### Number of layers as a handle on the band gap of GaSe (P6_3/mmc)

Using optB86b-vdW in VASP, we vary the number of layers for GaSe (P6_3/mmc) until its band gap comes to 1.43 eV, within 0.04 eV. All calculations start from structures relaxed with PBE+D3(BJ). Only the settings 1, 2, 3 and 4 layers are available for runs.

We start at 4 layers and obtain 1.08 eV. Starting from an extreme setting gave a value that is too low. That leaves settings on one side only, and the next run, with 3 layers, gives 1.21 eV.

Still short of the target, so we move on to 2 layers, which gives 1.45 eV. The result lies within the tolerance, and the search is done after three runs.